Which of 11 crystals that contain niobium has a maximum zone-centre phonon frequency without LO shift of 445.78 cm⁻¹, within 6.00 cm⁻¹? We answer this by calculating candidates one by one with PBE+D3(BJ) in the unnamed plane-wave code. We begin from the mean nearest-neighbour distance of each candidate, known from earlier calculations and shown in the table below.

```
candidate          mean nearest-neighbour distance (Å)
NbMoSe4 (Pmma)                                    2.55
ScNbTe4 (P-6m2)                                   2.85
NbSe2 (CdI2 type)                                 2.60
NbI2O (C2)                                        2.34
ScNbS4 (P-6m2)                                    2.50
NaLiNb2Br12 (Pc)                                  2.55
NbWTeS3 (P3m1)                                    2.50
NbSnS4 (P-3m1)                                    2.52
NbPF (P-6m2)                                      2.42
ScNbSe4 (P-6m2)                                   2.65
NbWTe2S2 (P3m1)                                   2.55
```

Earlier results for crystals that contain niobium show that those with a larger mean nearest-neighbour distance mostly have a lower maximum zone-centre phonon frequency without LO shift. This guides the choice of the next candidate.

The search opens with NbSnS4, whose maximum zone-centre phonon frequency without LO shift is 376.22 cm⁻¹. The value lies below the target, so the next candidate should have a smaller mean nearest-neighbour distance. We choose NbPF (2.42 Å) and obtain 448.82 cm⁻¹. That settles the search: this crystal is the one that was looked for.